## Tuning the volume per atom of ZrNiSi2 (Pmn2_1) through the biaxial strain in the (010) plane

The question addressed by these PBEsol calculations in VASP 6.6.1 is at which biaxial strain in the (010) plane the volume per atom of ZrNiSi2 (Pmn2_1) equals 13.87 Å³, within a tolerance of 0.01 Å³. Only the settings -1.5, -1, -0.5 and 0 % were available for the runs.

A first calculation at 0 % returns 14.06 Å³.

At this point the result is too high. It is known that stretching a crystal usually gives it more volume. This points the search toward -1 %, where the value is 13.93 Å³.

From the last two runs, a linear estimate puts the target at about -1.46 %. The closest setting available is -1.5 %, and there the result is 13.87 Å³.

This meets the target of 13.87 Å³ within the tolerance, so the search stops after three runs.